The task: find the isotropic strain at which W (bcc) has a shortest interatomic distance of 2.85 Å, give or take 0.01 Å. Calculations with PBE, run in the unnamed code, will answer it. Before you choose, check which settings are available. The calculations exist only for -5.83, -3.46, 0, +2.55 and +3.54 %.

Starting at +2.55 %, the result is 2.83 Å.

So far the value is too low. Since stretching the lattice lengthens the bonds, the next setting should lie on the side this points to, so we try +3.54 %. It gives 2.85 Å. Here the result matches the target of 2.85 Å within the tolerance, and the search ends.